Calculations with SIESTA at the WC level are used to find the pressure at which KSbF6 (P4_2/mcm) has an effective electron mass of 0.945 mₑ ± 0.010 mₑ. Calculations are available only at 0, 2.5, 5 and 10 GPa.

At 0 GPa, the first calculation yields 1.143 mₑ. 2.5 GPa is run second. The first run used an extreme setting and gave too high a value, which leaves only settings on one side. The value for 2.5 GPa is 1.051 mₑ. Fitting a straight line to the last two results puts the target near 5.4 GPa. The run at 5 GPa, the closest available setting, gives 0.999 mₑ. The last two runs, joined by a straight line, give an estimate of 7.6 GPa. At 10 GPa, the nearest setting available, the result is 0.940 mₑ. This is within the tolerance, and the search ends.